At which share of Sr replaced by Ba does the mean nearest-neighbour distance of Sr2SnO4 (Cmce) come to 2.168 Å, within 0.003 Å? This question is answered here with PBEsol calculations in VASP. Only the settings 0, 25, 50, 75 and 100 % were available for the runs.

Starting at 50 %, the calculation returns 2.186 Å. Because the value is too high and the direction is not yet known, the next run was made at 75 %, and it gives 2.203 Å. A straight line through the last two runs reaches the target at about 24 %, so the next run was made at the nearest available setting, 25 %, which gives 2.169 Å. As this falls within the allowed deviation from 2.168 Å, the search stopped here, having taken three runs in total.